Target: a maximum zone-centre phonon frequency without LO shift of 247.63 cm⁻¹ ± 20.00 cm⁻¹. Candidates: 16 crystals that contain tin. Method: PET-MAD-S 1.6, UPET 0.3.1, one candidate per run.

Earlier calculations give the following values of mean nearest-neighbour distance for the candidates.

```
candidate     structure  mean nearest-neighbour distance (Å)
MgSn2Bi2           R-3m                               3.0652
GeSnTeSe         P4/mmm                               2.9959
Sn5Te4S          I4/mmm                               3.0623
ZrSnSe4           P-4m2                               2.6423
Au6SnSb            Pmm2                               2.8603
YCdSn2             Amm2                               3.0291
InAgSn     half-Heusler                               2.9341
SnSiO4             Cmmm                               1.8346
Sn5Se4S            Immm                               2.9772
Si3Sn               R3m                               2.4177
LaPdRuSn2         I-4m2                               2.7972
Ge2Sn9C            P3m1                               2.6301
Ba3SnO4          I4/mmm                               2.3771
Sn2Sb2Te5            Cm                               2.9653
PdSnCl6             R-3                               2.4760
Cu4SnAs4          P-43m                               2.4032
```

For crystals that contain tin, previous results show that the maximum zone-centre phonon frequency without LO shift is mostly lower where the mean nearest-neighbour distance is larger. The next candidate is chosen with this in mind. The calculation of MgSn2Bi2, as first candidate, yields 155.48 cm⁻¹. Too low. Moving to a smaller mean nearest-neighbour distance, the search takes InAgSn, whose mean nearest-neighbour distance is 2.9341 Å, and obtains 131.28 cm⁻¹. The result for InAgSn moved away from the target, contrary to the working rule, so the mean nearest-neighbour distance is not all that counts. The search continues. Since the value lies below the target, ZrSnSe4 is chosen for its smaller mean nearest-neighbour distance of 2.6423 Å. Its result is 236.16 cm⁻¹. The crystal sought has thus been found, and the search is complete.